At which pressure does the density of BN (P-6m2) reach 2.58 g/cm³, within 0.01 g/cm³? We answer this with LDA calculations in SIESTA. Runs can be performed at 0, 1.5, 3 and 6 GPa, but not at any intermediate setting.

At 0 GPa, the first result is 2.44 g/cm³.

The result so far is too low. Since pressure raises the density, we move to 3 GPa, which gives 2.58 g/cm³.

This is within the tolerance, so the search ends here after two runs.